We want to find, among 8 films that contain magnesium, a crystal whose electron affinity is 1.12 eV, allowing 0.06 eV. The electron affinity is calculated for one candidate after another with PBE+D3 in VASP. The geometry of each crystal comes from an earlier relaxation with PBE. The following table lists the band gap for each candidate, taken from earlier calculations.

```json
[
  {"candidate": "MgGeN2(11-20)", "crystal structure": "P3m1", "film": "8.1 Å", "band gap (eV)": 0.71},
  {"candidate": "Mg2SnO4(100)", "crystal structure": "Pbam", "film": "10.4 Å", "band gap (eV)": 1.72},
  {"candidate": "MgSiO3(0001)", "crystal structure": "R-3", "film": "9.2 Å", "band gap (eV)": 4.00},
  {"candidate": "Mg2ZnCdO4(010)", "crystal structure": "Amm2", "film": "12.0 Å", "band gap (eV)": 1.04},
  {"candidate": "MgCdSe2(11-20)", "crystal structure": "P3m1", "film": "4.3 Å", "band gap (eV)": 2.59},
  {"candidate": "MgCdTe2(11-20)", "crystal structure": "R3m", "film": "7.0 Å", "band gap (eV)": 1.84},
  {"candidate": "MgZnO2(110)", "crystal structure": "P4/mmm", "film": "8.6 Å", "band gap (eV)": 1.18},
  {"candidate": "CaMgS2(10-10)", "crystal structure": "R-3m", "film": "4.5 Å", "band gap (eV)": 2.26}
]
```

Among films that contain magnesium, a larger band gap has mostly gone with a smaller electron affinity in earlier results. We use this to decide which candidate to try.

Our first choice is MgZnO2(110). The result is 3.42 eV. That is too high, so we turn to a crystal with a larger band gap: MgCdSe2(11-20), whose band gap is 2.59 eV. It gives 3.59 eV. Contrary to the rule of thumb, MgCdSe2(11-20) took us further from the target. The band gap alone does not decide the outcome, and we carry on. We are above the target, so we move to a larger band gap and take MgSiO3(0001) (4.00 eV). The result is 1.10 eV. The search is complete after three runs, since this crystal meets the requirement.